**Looking through crystals that contain indium for a given band gap**

The task is to find, among 10 crystals that contain indium, one with a band gap of 0.34 eV (within 0.07 eV). Candidates are calculated one by one using PW91 in GPAW 26.7.0. The geometries used here had been relaxed with LDA first.

The table below gives the mean atomic mass of each candidate, which is known beforehand.

| candidate | structure | mean atomic mass (u) |
|---|---|---|
| GaIn2AsP2 | P-3m1 | 72.7 |
| InAlN2 | P3m1 | 42.5 |
| AlGa6InAs8 | I-42m | 72.5 |
| Li2In2Se3S | C2 | 64.1 |
| AlGa4InN6 | Cm | 42.1 |
| Ga3InAs4 | P-4m2 | 78.0 |
| YSc3In2N6 | C2/m | 44.8 |
| LaInO3 | P3m1 | 60.3 |
| GaIn3Se4 | I-42m | 91.3 |
| InGeSbSe4 | I-4m2 | 89.3 |

In earlier results for crystals that contain indium, the band gap was mostly smaller where the mean atomic mass was higher. This helps decide which candidate to try.

The search opens with YSc3In2N6, whose band gap is 0.69 eV. The result is too high. We move to LaInO3, whose mean atomic mass is higher at 60.3 u, and get 1.73 eV. With LaInO3 the result moved further from the target, so the mean atomic mass is only a rough guide. We continue. Since the result is too high, we turn to GaIn3Se4, which has a higher mean atomic mass (91.3 u). It gives 0.00 eV. By a linear estimate, the target needs a mean atomic mass of about 85.2 u. Among the remaining crystals, InGeSbSe4 is closest at 89.3 u. Its result is 0.00 eV. That is too low, so next is a crystal with a lower mean atomic mass. This is Ga3InAs4, at 78.0 u, and it gives 0.32 eV. Found it after five runs. The search ends.